Target: Debye temperature = 172.09 K ± 9.00 K. Candidates: 10 crystals of space group P4mm that contain palladium. Method: PET-OMat-S in UPET 0.3.1, one candidate per run. The mean atomic mass of each candidate is already known and is listed below.

```
candidate    mean atomic mass (u)
Fe2PdPt                    103.30
AlGaNiPd                    65.45
FeNi4Pd2Pt                  87.32
MnFeNi9Pd                   62.12
MnFe4Ni3Pd2                 66.72
ZrInAuPd                   127.36
MnFe6PdPt2                  88.66
Pd2SiGe                     78.39
MnFe2Ni8Pd                  61.88
MnFe3Ni3Pd                  63.12
```

Among crystals of space group P4mm that contain palladium, a higher mean atomic mass has in earlier results mostly gone with a lower Debye temperature. The choice of candidates follows this rule. Run 1: MnFe4Ni3Pd2, 427.96 K. Too high. Next: ZrInAuPd, with a higher mean atomic mass (127.36 u). Result: 175.21 K. The tolerance is met, and this crystal is the one looked for. The search took two runs.